# The mean nearest-neighbour distance of GaP (zinc blende) as a function of the biaxial strain in the (001) plane

At which biaxial strain in the (001) plane does the mean nearest-neighbour distance of GaP (zinc blende) come to 2.3368 Å, within 0.0009 Å? This question is answered here with PET-OMAD-S calculations in UPET. Only the settings -2.25, -1.5, -0.75 and 0 % were available for the runs.

I started with a run at 0 %, which gives 2.3548 Å. It is known that stretching a crystal usually moves its atoms apart. As the current value was too high, this pointed towards -1.5 %, and that run returned 2.3427 Å. The last two runs give a straight line that meets the target at roughly -2.23 %, and the run at the closest available setting, -2.25 %, gives 2.3367 Å. This meets the target of 2.3368 Å within the tolerance, which brought the search to an end.

The table below lists all of the runs described above, in the order in which they were carried out.

| strain (%) | mean nearest-neighbour distance (Å) |
|---|---|
| 0 | 2.3548 |
| -1.5 | 2.3427 |
| -2.25 | 2.3367 |